Protocol: the strain along [1-100] under uniaxial stress needed for a target volume per atom of InN (wurtzite)

Using Quantum ESPRESSO 7.5 with PBEsol, I determine at which strain along [1-100] under uniaxial stress the volume per atom of InN (wurtzite) is 15.313 Å³, to within 0.010 Å³. The protocol allows runs at -1.5, 0, +1.5 and +3 % and at no other settings.

I start at +3 %. The result is 15.556 Å³. So far the value is too high. It is known that stretching a crystal usually gives it more volume. I therefore choose 0 % as the next setting and obtain 15.393 Å³.

The linear estimate from the last two runs is about −1.5 %. The closest setting is −1.5 %. It gives 15.309 Å³. This is close enough to 15.313 Å³, so no further run is needed.